Target: a density of states near the Fermi level of 0.442 states/eV per atom, within 0.010 states/eV per atom. Candidates: 8 crystals with the cubic Laves structure. Method: WC in Elk, one candidate per run. Before these calculations, all structures had been relaxed with PBEsol.

We already know the mean atomic mass of all candidates. The table shows it.

| candidate | mean atomic mass (u) |
|---|---|
| ZrZn2 | 74.0 |
| ZrMo2 | 94.4 |
| YNi2 | 68.8 |
| Au2Bi | 201.0 |
| Au2Sb | 171.9 |
| ZrW2 | 153.0 |
| Au2As | 156.3 |
| NaAu2 | 139.0 |

Among crystals with the cubic Laves structure, those with a higher mean atomic mass mostly have a lower density of states near the Fermi level, according to earlier results. The search uses this trend.

First, Au2Bi: the density of states near the Fermi level is 0.227 states/eV per atom. Below the target, the search moves to a lower mean atomic mass and takes Au2Sb (171.9 u). This gives 0.271 states/eV per atom. Since the value is too low, we try ZrW2. Its mean atomic mass of 153.0 u is lower. The result is 0.443 states/eV per atom. The result is close enough to 0.442 states/eV per atom, so this is the crystal looked for.